The question was at which strain along [111] under uniaxial stress the density of GaAs (zinc blende) reaches 5.19 g/cm³, within 0.01 g/cm³. I answered it with MS2 calculations in GPAW. The setup allows runs at 0, +1.2, +2.4 and +3.6 %, but not at any other setting.

At 0 %, the first result was 5.23 g/cm³. With the current value too high, and given that stretching a crystal usually lowers its density, the sensible next step was +2.4 %. It produced 5.15 g/cm³.

A linear estimate from the last two runs gives about +1.2 %. Running at +1.2 %, the nearest setting available, gave 5.19 g/cm³. That was close enough, so the search ended after three runs.